Target: a density of 11.49 g/cm³ for Ni (fcc), within 0.10 g/cm³, reached by adjusting the share of Ni replaced by Pd. Method: PBEsol, in VASP. We can perform runs at 0, 25, 50, 75 and 100 %, but at no other settings.

Run 1 is made at 0 %. It gives 9.40 g/cm³. At the outer end of the range, the first run fell short of the target. This leaves one direction open, and the protocol continues with 25 %. The value obtained there is 10.18 g/cm³. Assuming a straight-line dependence through the last two runs, the target would be met at about 67 %. At 75 %, the nearest available setting, the result is 11.52 g/cm³. The result lies close enough to the target of 11.49 g/cm³, and the search stops after three runs.